Which biaxial strain in the (001) plane gives Si3Ge2SnC2 (Cm) a mean nearest-neighbour distance of 2.0677 Å, allowing 0.0008 Å? The answer comes from calculations with PET-OMat-S, run in UPET 0.3.1. Runs can only be done at -1, -0.5, 0, +0.5 and +1 %. Nothing in between is available.

Starting at -1 %, the calculation returns 2.0634 Å.

So far the result is too low. It is known that stretching a crystal usually moves its atoms apart. This points to 0 % as the next setting, and it gives 2.0718 Å.

A straight line through the last two runs reaches the target at about -0.49 %. The nearest available setting is -0.5 %, which gives 2.0674 Å.

That is close enough to the target of 2.0677 Å, so the search stops here after three runs.

Below, the runs discussed above are listed in the sequence in which they were performed.

| strain (%) | mean nearest-neighbour distance (Å) |
|---|---|
| -1 | 2.0634 |
| 0 | 2.0718 |
| -0.5 | 2.0674 |